For Nb2W2Mo (Cm), we search for the share of Nb replaced by Zr that brings the distance to the site's neighbours to 2.817 Å within 0.001 Å. Each run is a PBEsol calculation in VASP 6.6.1. The choice is limited to 0, 10, 16.67 and 25 %. Runs at other settings are not possible.

Our starting point is 10 %, which gives 2.809 Å.

Too low so far. We need a second point to see the trend, and a run at 0 % gives 2.775 Å.

The direction was wrong. Going to the other side, to 16.67 %, gives 2.815 Å.

Still short of the target, though the direction is right. A run at 25 % gives 2.821 Å.

Between the neighbouring settings 16.67 % and 25 % the result crosses the target of 2.817 Å, but neither run is within the tolerance. We therefore report the closer one, 16.67 %, with 2.815 Å. A straight line through the two results suggests the target lies at about 19.4 %.